Problem: find the pressure at which the volume per atom of NaTaO3 (Pnma) reaches 11.8 Å³ within 0.1 Å³. The volume per atom is calculated with PBEsol in VASP. Runs can be performed at 0, 2, 4, 6 and 8 GPa, and at no other setting.

Run 1: at 6 GPa, result 11.3 Å³. The setting 4 GPa is chosen next, since the value so far is too low and pressure lowers the volume per atom. The calculation at 4 GPa gives 11.4 Å³. The last step fell short of the target. A run further along, at 0 GPa, yields 11.8 Å³. The deviation from 11.8 Å³ is within the tolerance. The search is complete after three runs.